Which of 10 crystals that contain calcium has a formation energy of -2.3751 eV/atom, within 0.0900 eV/atom? This is answered by calculating the formation energy of one candidate at a time, with r2SCAN+rVV10 in the unnamed code.

The table below lists the volume per atom of each candidate, taken from earlier calculations.

<table>
<tr><th>candidate</th><th>structure</th><th>volume per atom (Å³)</th></tr>
<tr><td>CaCrO4</td><td>I4_1/amd</td><td>13.4</td></tr>
<tr><td>CaTi2PbO6</td><td>P4/mmm</td><td>11.7</td></tr>
<tr><td>CaCo2O4</td><td>Pmmn</td><td>10.6</td></tr>
<tr><td>BaCaSi4</td><td>P-3m1</td><td>23.1</td></tr>
<tr><td>CaHf2PbO6</td><td>P4/mmm</td><td>13.7</td></tr>
<tr><td>CaHfAl2O6</td><td>P4/mmm</td><td>9.6</td></tr>
<tr><td>Ca2AlAgTe4</td><td>I-42m</td><td>36.6</td></tr>
<tr><td>Ca2TaBiO6</td><td>P4/mmm</td><td>14.7</td></tr>
<tr><td>CaZr2PbO6</td><td>P4/mmm</td><td>14.0</td></tr>
<tr><td>CaPb3I8</td><td>P-3m1</td><td>41.9</td></tr>
</table>

Among crystals that contain calcium, earlier results suggest that a larger volume per atom mostly goes with a higher formation energy. The search uses this to choose the next candidate. The search starts with CaHfAl2O6, whose formation energy turns out to be -3.2641 eV/atom. Too low, so the next choice is BaCaSi4, whose volume per atom is larger (23.1 Å³). The result is -0.4326 eV/atom. A linear estimate from the last two results places the target near a volume per atom of 13.8 Å³. The closest remaining candidate is CaHf2PbO6, at 13.7 Å³. It gives -3.1545 eV/atom. By a linear estimate from the last two results, the target corresponds to a volume per atom near 16.4 Å³. The closest remaining candidate is Ca2TaBiO6 (14.7 Å³), which yields -2.3729 eV/atom. This crystal fits the search, and no further candidates are needed.